Among 8 crystals that contain carbon, we look for one with a maximum zone-centre phonon frequency without LO shift of 1203.05 cm⁻¹, within 30.00 cm⁻¹. Each candidate is calculated in turn, using GFN1-xTB in tblite. The table below gives the known mean atomic mass of each candidate.

```
candidate  structure  mean atomic mass (u)
Si5SnC6           C2                 27.60
Si5PbC6         P31m                 34.97
Si2GeC         P-4m2                 35.20
Si6SnC9         P3m1                 24.71
ZrSi3Ge3C       P3m1                 50.67
TiVCN         P4/mmm                 31.21
SiC7           P-43m                 14.02
NiC6          P6/mmm                 18.68
```

Among crystals that contain carbon, a higher mean atomic mass has mostly gone together with a lower maximum zone-centre phonon frequency without LO shift in earlier results, and we use this to choose.

We start with Si5SnC6, whose maximum zone-centre phonon frequency without LO shift comes out as 779.60 cm⁻¹. Since this falls short, we choose a candidate with a lower mean atomic mass, namely SiC7 (14.02 u). Its result is 1225.17 cm⁻¹. The search is therefore over: this crystal meets the requirement.